## Search over strain along [001] under uniaxial stress for a target effective hole mass in ZnCdC4S4N4 (I-4)

Goal: an effective hole mass of 4.268 mₑ (within 0.060 mₑ) for ZnCdC4S4N4 (I-4), reached by changing the strain along [001] under uniaxial stress. Calculations were done with PBE in SIESTA. Before these calculations, all structures had already been relaxed with PBEsol. The possible settings were -1.2, 0, +1.2 and +2.4 %, and runs were restricted to these.

We started at 0 %, which gave 4.445 mₑ. The value was above the target. Since the direction was not yet known, we tried +2.4 % next and got 5.774 mₑ.

The last step went the wrong way, so the next run was at −1.2 %, on the other side. It gave 4.149 mₑ. The search ended without a match. The target of 4.268 mₑ lay between the results for −1.2 % and 0 %, which are adjacent settings, yet both missed the tolerance. −1.2 % came closest at 4.149 mₑ. Linear interpolation put the target at about −0.7 %.